Among 11 crystals of three elements, we look for one with an electronic permittivity of 2.33, within 0.10, calculating each candidate separately with PBE in VASP.

The minimum direct gap of each candidate is known from earlier calculations and is listed below.

| candidate | structure | minimum direct gap (eV) |
|---|---|---|
| AlGaO3 | R3c | 3.7 |
| LiNbO3 | R3c | 3.6 |
| AlB3N4 | P-43m | 3.6 |
| Cd2SiO4 | I4/mmm | 1.7 |
| ScInO3 | R32 | 3.0 |
| Ba3CaF8 | Pm-3m | 6.2 |
| CaHCl | P4/nmm | 3.9 |
| Al3BP4 | P-43m | 1.3 |
| LiTaO3 | P4/mbm | 2.7 |
| YTaO4 | Cmmm | 2.7 |
| Si2SnO6 | C2 | 3.4 |

Within crystals of three elements, those with a larger minimum direct gap have mostly shown a lower electronic permittivity in earlier results, and this guides the search. For LiNbO3, the first candidate, the calculated electronic permittivity is 5.27. Too high. A larger minimum direct gap should help, so Ba3CaF8 (6.2 eV) comes next and yields 2.34. With this result, the search has found its crystal after two runs.